For RbKIBr (P4/mmm), the biaxial strain in the (110) plane is varied until the band gap comes to 3.69 eV within 0.01 eV. Method: LDA, program: ABINIT. The calculations used structures previously relaxed with PBEsol. Runs are possible only at the following settings: -1.6, -0.8, 0, +0.8 and +1.6 %.

Starting at -0.8 %, a value of 3.78 eV is found.

Too high, but one run does not show which way to go. At 0 %, 3.75 eV is obtained.

The last two runs, joined by a straight line, put the target near +1.60 %. At +1.6 %, the nearest available setting, 3.69 eV is obtained.

The value is within the tolerance, and the search was stopped here, after three runs.